The task is to find, among 9 sheets that contain vanadium, one with a work function of 6.173 eV, within 0.010 eV. Candidates are calculated one after another with PBEsol in GPAW 26.7.0.

The mean nearest-neighbour distance of each candidate is known from earlier calculations and is listed in the table below.

| candidate | mean nearest-neighbour distance (Å) |
|---|---|
| VSnTe4 | 2.7106 |
| Hf3VSe7S | 2.5610 |
| TiVSe2S2 | 2.3998 |
| Zr2VWS8 | 2.4239 |
| HfVSe2S2 | 2.4459 |
| V3SnS8 | 2.3828 |
| ZrVSe2S2 | 2.4509 |
| VBr3 | 2.5089 |
| VFeCl6 | 2.3362 |

For sheets that contain vanadium, earlier results suggest that the work function is mostly smaller where the mean nearest-neighbour distance is larger. We use this as a guide.

1. Starting with ZrVSe2S2, we obtain 5.496 eV.
2. Because the last result is too low, the next choice is V3SnS8, a crystal with a smaller mean nearest-neighbour distance (2.3828 Å). It gives 5.672 eV.
3. The value is too low. VFeCl6, whose mean nearest-neighbour distance is smaller at 2.3362 Å, comes next and gives 6.174 eV.

This matches the target of 6.173 eV within the tolerance, so this crystal is the one we were looking for, found after three runs.